This section searches for the biaxial strain in the (010) plane that brings the strain normal to the plane of SnPb2Te2Se (Imm2) to 0.09 %, to within 0.02 %, using PBEsol calculations in VASP 6.6.1. Only the settings -1.6, -0.8, +0.8 and +1.6 % are available for runs.

The search starts at -1.6 %, with a result of 0.17 %.

It is known that a crystal that is stretched in a plane usually gets thinner across it. As the value obtained so far is too high, the search moves to +0.8 %, and the result there is -0.09 %.

A linear estimate from the last two results places the target near -0.86 %, so the next run is at -0.8 %, the closest setting. It gives 0.09 %.

The target, 0.09 %, is reached within the tolerance, so the search ends.